# Band gap among crystals of space group P2/c

The aim is to identify, among 12 crystals of space group P2/c, a crystal whose band gap is 3.53 eV within 0.10 eV. Calculations with rev-vdW-DF2 in VASP are performed on one candidate at a time. Previous calculations have established the formation energy of each candidate, and these values are summarized in the table.

```
candidate  formation energy (eV/atom)
ZrCl4                         −1.9838
ZrBr4                         −1.6813
Hg2TeO4                       −0.6217
Zn2SO4                        −1.2866
ZrI4                          −1.2755
PdBrCl                        −0.5361
HfCl4                         −2.0008
Cd2SO4                        −1.2740
Cu2SO4                        −0.8932
Mg2SO4                        −1.6710
PtSnSe4                       −0.3823
Hg2SO4                        −1.0411
```

Among crystals of space group P2/c, previous calculations indicate that a higher formation energy generally accompanies a smaller band gap. The search is directed accordingly.

1. The first calculation concerns Hg2TeO4 and yields a band gap of 0.29 eV.
2. This result is too low, so a crystal with a lower formation energy is taken next: HfCl4, whose formation energy is −2.0008 eV/atom. It gives 3.84 eV.
3. A linear estimate from the last two results puts the target near a formation energy of −1.8804 eV/atom. Of the candidates still available, ZrCl4, at −1.9838 eV/atom, is closest, and its calculation yields 3.48 eV.

With this value the search is complete, as this crystal meets the requirement.